The biaxial strain in the (10-10) plane is sought at which YAlNi4 (P-6m2) has a volume per atom of 14.15 Å³ within 0.02 Å³. Each run is a PBE calculation in VASP. Calculations are available only at -1, 0, +1 and +2 %.

Starting at 0 % gives 14.30 Å³. The value so far is too high. Since stretching a crystal usually gives it more volume, the next setting is -1 %, which gives 14.15 Å³. The result is within the tolerance, so the search stops here, after two runs.